# Searching films that contain silicon for a chosen work function

Which of 14 films that contain silicon has a work function of 4.632 eV, within 0.060 eV? We calculate the work function for one candidate at a time, with PBE in GPAW 26.7.0. For each candidate, earlier calculations provide the mean nearest-neighbour distance. The following table collects them.

```
candidate,crystal structure,film,mean nearest-neighbour distance (Å)
BaScSiGe(010),Amm2,6.4 Å,2.737
Si3C(100),Fmm2,5.1 Å,1.888
CoNiSi4(110),I4_1/amd,3.8 Å,2.304
Pd2SiGe(110),P4/mmm,8.6 Å,2.550
ScVSi4(110),F222,6.3 Å,2.465
WSiGe(110),I4mm,11.6 Å,2.568
HfSi(11-20),NiAs type,9.3 Å,2.658
ZrHfSi2(010),P2_1/m,7.6 Å,2.554
W3Si5Ge(010),Imm2,9.8 Å,2.583
NbWSi4(100),C2/m,16.1 Å,2.602
Nb3Al4W3Si8(010),–,"12 Å, Al at the surface",2.639
NiPtSiGe(010),P2_1/m,5.4 Å,2.327
NbSiAs(100),P4/nmm,3.5 Å,2.523
NiPtSi2(010),Pmn2_1,10.8 Å,2.352
```

Earlier results for films that contain silicon show a pattern. Those with a larger mean nearest-neighbour distance mostly have a smaller work function. We use this to choose the next candidate.

The search begins with NbWSi4(100), which gives 4.269 eV. This lies below the target. So we move to a smaller mean nearest-neighbour distance. ScVSi4(110) has 2.465 Å and gives 4.120 eV. The result for ScVSi4(110) moved away from the target, against the rule of thumb. So the mean nearest-neighbour distance is not all that counts. We continue the search. As the result lies below the target, the next choice is CoNiSi4(110), with a smaller mean nearest-neighbour distance of 2.304 Å. It gives 4.639 eV. This crystal meets the target of 4.632 eV. The search ends after three runs.